The target is a band gap of 0.236 eV for CsHf2InO6 (P4/mmm), with a tolerance of 0.007 eV. We vary the pressure and calculate each setting with PBE in VASP. For this question the available settings are 0, 3, 6 and 9 GPa. Intermediate values cannot be run.

Our starting point is 9 GPa, which gives 0.328 eV. Because the first run already sat at the end of the range and came out too high, every remaining setting lies on one side of it. We therefore continued with 3 GPa and obtained 0.234 eV.

This is within the tolerance, so the search ends here. Interpolation between the runs puts exactly 0.236 eV at roughly 3.13 GPa.